This section asks which of 15 crystals of two elements reaches a formation energy of −2.09 eV/atom, to within 0.10 eV/atom. Candidates are calculated one by one with revPBE in SIESTA 5.4.2.

Earlier calculations provide the mean nearest-neighbour distance of the candidates. The following table summarises them.

```json
[
  {"candidate": "HfO2 (Pbcn)", "mean nearest-neighbour distance (Å)": 2.056},
  {"candidate": "ZnSe (zinc blende)", "mean nearest-neighbour distance (Å)": 2.532},
  {"candidate": "V3N5 (Cmcm)", "mean nearest-neighbour distance (Å)": 1.858},
  {"candidate": "ZrCu (CsCl type)", "mean nearest-neighbour distance (Å)": 2.845},
  {"candidate": "WO3 (P-42_1m)", "mean nearest-neighbour distance (Å)": 1.805},
  {"candidate": "TiN (zinc blende)", "mean nearest-neighbour distance (Å)": 2.001},
  {"candidate": "PbS (P6_3mc)", "mean nearest-neighbour distance (Å)": 2.915},
  {"candidate": "FeNi (R-3m)", "mean nearest-neighbour distance (Å)": 2.548},
  {"candidate": "WMo (CsCl type)", "mean nearest-neighbour distance (Å)": 2.758},
  {"candidate": "La5Sn3 (P6_3/mcm)", "mean nearest-neighbour distance (Å)": 3.339},
  {"candidate": "InTl (R-3m)", "mean nearest-neighbour distance (Å)": 3.509},
  {"candidate": "SiO2 (P3_121)", "mean nearest-neighbour distance (Å)": 1.640},
  {"candidate": "WP (WC type)", "mean nearest-neighbour distance (Å)": 2.478},
  {"candidate": "PtS2 (Pnnm)", "mean nearest-neighbour distance (Å)": 2.419},
  {"candidate": "SiGe (Imm2)", "mean nearest-neighbour distance (Å)": 2.433}
]
```

The choice of candidates rests on earlier results for crystals of two elements. In these, the formation energy is mostly higher where the mean nearest-neighbour distance is larger.

1. The first candidate is ZnSe. Its formation energy comes out as −0.68 eV/atom.
2. The result is above the target. The next candidate, WO3, has a smaller mean nearest-neighbour distance of 1.805 Å and gives −2.12 eV/atom.

This value is within the tolerance. The search thus ends after two runs with this crystal.